To find the pressure at which MoSi2 (I4/mmm) has a lattice parameter a of 3.197 Å (within 0.002 Å), calculations were run with RPBE using Quantum ESPRESSO. The data set contains runs for 0, 2.5, 5 and 7.5 GPa, and for no other settings.

The search starts at 0 GPa, where the result is 3.224 Å. Because pressure usually shortens the lattice parameters, a value that is too high tells us which side to search next. The next setting is 5 GPa, with a result of 3.197 Å. This meets the target of 3.197 Å within the tolerance. The search took two runs in total.